## Pressure required for a given volume per atom of Li4MgZnSiGeO8 (Pm)

For Li4MgZnSiGeO8 (Pm), the pressure is sought at which the volume per atom equals 10.09 Å³ within 0.03 Å³. All runs use r2SCAN+D3(BJ) in the unnamed plane-wave code. Of all possible settings, only 0, 1.5, 3, 4.5 and 6 GPa are covered by calculations.

The first run, at 6 GPa, gives 9.69 Å³. The value so far is too low. Since pressure lowers the volume per atom, the next setting is 3 GPa, on the side this points to. It gives 9.94 Å³.

The last two runs, joined by a straight line, point to roughly 1.2 GPa. 1.5 GPa is the closest setting available and yields 10.08 Å³. The search is complete after three runs, since the result lies within the tolerance.